The task is to find which of 16 crystals of two elements has a Debye temperature of 270.5 K, within 10.0 K. The Debye temperature is calculated one candidate at a time with PET-OMat-S in UPET 0.3.1.

What we did know from the start is the mean atomic mass of each crystal:

| candidate | mean atomic mass (u) |
|---|---|
| Cu4W (I4/m) | 87.60 |
| CrPt5 (Cmmm) | 171.23 |
| TaNi (P4/nmm) | 119.82 |
| Ge3C5 (P-43m) | 34.74 |
| ZnSe (rock salt) | 72.18 |
| ScIn3 (Cu3Au type) | 97.35 |
| CoPt7 (Fm-3m) | 178.06 |
| Co2Ni (Cm) | 58.85 |
| RhRu3 (Cu3Au type) | 101.53 |
| V2W (I4/mmm) | 95.24 |
| Si4Ge (C2/m) | 36.99 |
| Mn3Fe2 (I4/mmm) | 55.30 |
| WN (NiAs type) | 98.92 |
| CuIr3 (Cu3Au type) | 160.05 |
| Ge3C (C2/m) | 57.48 |
| SnC (zinc blende) | 65.36 |

A helpful pattern from earlier work on crystals of two elements is that those with a higher mean atomic mass mostly have a lower Debye temperature. We can use that to decide which candidate to try.

The search begins with Ge3C5. Its Debye temperature is 865.2 K. That is too high, so the next candidate should have a higher mean atomic mass: CoPt7, with a mean atomic mass of 178.06 u. It gives 243.7 K. A linear estimate from the last two runs gives a mean atomic mass of roughly 171.88 u. The nearest crystal still available is CrPt5 (171.23 u), with a result of 276.1 K. This crystal is the answer, since its result is within the tolerance of the target.